The aim was to find the biaxial strain in the (010) plane at which the density of Pd4Si3Ge (Pm) reached 8.05 g/cm³, within 0.01 g/cm³. Calculations with r2SCAN in VASP were used. Runs were possible only at -3, -2, -1 and 0 %.

Run 1 was made at 0 % and gave 7.99 g/cm³. It is known that stretching a crystal usually lowers its density. Because the current value was too low, -2 % was chosen next. It gave 8.11 g/cm³. A linear estimate from the last two runs put the target near -1.0 %. The run at -1 %, the closest setting available, gave 8.05 g/cm³. That met the target of 8.05 g/cm³ within the tolerance, which closed the search.

For reference, each run is listed below in order of execution.

<table>
<tr><th>strain (%)</th><th>density (g/cm³)</th></tr>
<tr><td>0</td><td>7.99</td></tr>
<tr><td>-2</td><td>8.11</td></tr>
<tr><td>-1</td><td>8.05</td></tr>
</table>